Find which of 12 crystals with the antifluorite structure has a maximum zone-centre phonon frequency without LO shift within 10.00 cm⁻¹ of 248.57 cm⁻¹. Each candidate is calculated in turn, using PBE in GPAW. The mean atomic mass, already known for each candidate, is listed below.

```
candidate  mean atomic mass (u)
Be2Sn                      45.6
Al2Cu                      39.2
Hg2Pt                     198.8
Ag2Se                      98.2
Co2P                       49.6
Cu2Te                      84.9
Ta2Si                     130.0
Ga2Pt                     111.5
Hf2Pd                     154.5
Mg2Pd                      51.7
Mg2Pb                      85.3
Ti2Co                      51.6
```

Earlier results suggest that, for crystals with the antifluorite structure, a higher mean atomic mass usually comes with a lower maximum zone-centre phonon frequency without LO shift, so we choose accordingly. The first candidate is Hg2Pt. Its maximum zone-centre phonon frequency without LO shift comes out at 103.82 cm⁻¹. The result is too low, so a crystal with a lower mean atomic mass comes next: Hf2Pd, with a mean atomic mass of 154.5 u. It gives 146.40 cm⁻¹. A linear estimate from the last two results gives a mean atomic mass of roughly 48.2 u. The closest remaining candidate is Co2P, at 49.6 u, which gives 401.10 cm⁻¹. The linear estimate for the mean atomic mass is about 112.4 u. The nearest candidate left is Ga2Pt (111.5 u), giving 163.54 cm⁻¹. A straight line through the last two results puts the target at a mean atomic mass of about 89.3 u. Of those left, Mg2Pb is nearest (85.3 u) and gives 197.45 cm⁻¹. Too low, so Mg2Pd is tried next, with its lower mean atomic mass of 51.7 u. Result: 248.90 cm⁻¹. That matches the target within the tolerance, and the search is complete after six runs.